**Search over biaxial strain in the (11-20) plane for a target band gap in GaAlN2 (P3m1)**

Using VASP 6.6.1 with PBEsol, we look for the biaxial strain in the (11-20) plane at which the band gap of GaAlN2 (P3m1) comes to 2.90 eV, to within 0.02 eV. Sampling is restricted to -1, 0, +1 and +2 %, with nothing in between.

With 0 % as the starting point, the value is 2.84 eV.

With the value below target and no direction yet known, a run at -1 % follows and yields 2.91 eV.

This falls within the tolerance, so the search for 2.90 eV ends with two runs.

For exactly 2.90 eV, interpolation gives about -0.86 %.